The question is at which strain along the line at right angles to a shortest lattice vector under uniaxial stress the mean nearest-neighbour distance of Zr2TiS6 (single layer) reaches 2.4635 Å, within 0.0010 Å. I approached it with PET-OMAD-S calculations in UPET. No settings other than -2.4, -1.2, 0, +1.2 and +2.4 % can be used for the runs.

At 0 %, the calculation gives 2.4689 Å.

At this point the result is too high. It is known that stretching a crystal usually moves its atoms apart, so the search moves to -2.4 %. This gives 2.4579 Å.

Linearly, the target would be reached at about -1.2 %. The nearest setting available is -1.2 %, and it yields 2.4632 Å.

The result is within the tolerance, which ends the search after three runs.